### Selecting among crystals that contain nitrogen by mean nearest-neighbour distance

Target: a mean nearest-neighbour distance of 2.1297 Å, within 0.0100 Å. Candidates: 11 crystals that contain nitrogen. Method: PBE in CP2K, one crystal per run. We already have the mean atomic mass for all candidates, as listed here.

```
candidate         mean atomic mass (u)
YAlGa2N4 (P-42m)                    39
ZrMo5N6 (C2/m)                      55
Hf2Ti3N5 (C2/m)                     57
Hf4WN5 (I4/mmm)                     97
ScAl2N3 (P6_3mc)                    23
AlGa3SbN3 (P3m1)                    50
Nb4VN5 (R-3m)                       49
HfMoCN (R3m)                        75
ZrSiN2O (Cc)                        33
Zr3CN2 (C2/m)                       52
AlGaInN3 (Imm2)                     42
```

In earlier results for crystals that contain nitrogen, candidates with a higher mean atomic mass mostly showed a larger mean nearest-neighbour distance. That trend guides the selection here. Starting with ZrSiN2O, we obtain 1.7366 Å. Too low. We move to a crystal with a higher mean atomic mass, namely HfMoCN (75 u), which gives 2.1994 Å. Since the value is too high, the next choice is Hf2Ti3N5, whose mean atomic mass of 57 u is lower. It yields 2.1280 Å. That meets the requirement, and this crystal is the one the search was after. The search took three runs.